### Locating a prescribed longitudinal speed of sound among crystals of two elements

The task is to identify, among 14 crystals of two elements, one with a longitudinal speed of sound of 4.08 km/s within 0.20 km/s. Calculations with PET-OMAD-S in UPET 0.3.1 are carried out for one candidate at a time. The candidates and their volumes per atom, as known from earlier calculations, are summarised below.

| candidate | structure | volume per atom (Å³) |
|---|---|---|
| SiC | zinc blende | 10.3 |
| LiLa3 | Cu3Au type | 30.8 |
| GeSn3 | P2/m | 31.7 |
| Ti3Sb | Pm-3n | 17.1 |
| Zr3Al | Pm-3n | 20.5 |
| Al2S3 | R-3c | 17.1 |
| ZrO2 | fluorite | 10.8 |
| SrGa2 | P6/mmm | 25.0 |
| Ta2Nb | CdI2 type | 17.6 |
| Ti2O3 | R-3c | 10.2 |
| TlPd3 | I4/mmm | 16.1 |
| HfN | wurtzite | 14.3 |
| Si13C | R3 | 18.2 |
| CuRh | P4/mmm | 12.5 |

Earlier results for crystals of two elements show that those with a larger volume per atom mostly have a lower longitudinal speed of sound, and this guides the choice of candidates.

1. The search started from GeSn3, for which the calculated longitudinal speed of sound is 3.50 km/s.
2. The last result is too low, so a crystal with a smaller volume per atom was taken next: SrGa2, with a volume per atom of 25.0 Å³. It gave 3.89 km/s.

This identifies the crystal sought, and no further candidates need to be examined.